Question: which of 14 crystals that contain indium has a formation energy of -1.198 eV/atom, within 0.040 eV/atom? The formation energy is calculated with PET-OMAD-S in UPET, one candidate at a time. For all candidates the mean atomic mass is available in advance, as listed below.

```
candidate    structure  mean atomic mass (u)
In4B2As5P           P1                    74
InMo3S3         P6_3/m                    71
ScAlInN3          P3m1                    38
GaInSbN             Pm                    80
Sc2Al3InN6          Cm                    31
GaIn4Sb2P3          Cm                    87
In2B2SbP3         Cmm2                    58
AlIn5N6           P3m1                    57
Al3InAs4            Cm                    62
Al2InBP4          Pmm2                    38
InB4P5              Cm                    31
AlInBN3             Cm                    32
AlIn3P4          P-43m                    62
Ga4InSb2As3         Cm                    86
```

In earlier results for crystals that contain indium, mean atomic mass and formation energy mostly rise together, with a higher mean atomic mass corresponding to a higher formation energy. Candidates are chosen accordingly.

First, In4B2As5P is calculated, giving 0.000 eV/atom. Since the result exceeds the target, the search turns to Sc2Al3InN6, whose mean atomic mass is lower, at 31 u. Its result is -1.216 eV/atom. This meets the target within the tolerance, and the search among the crystals ends here.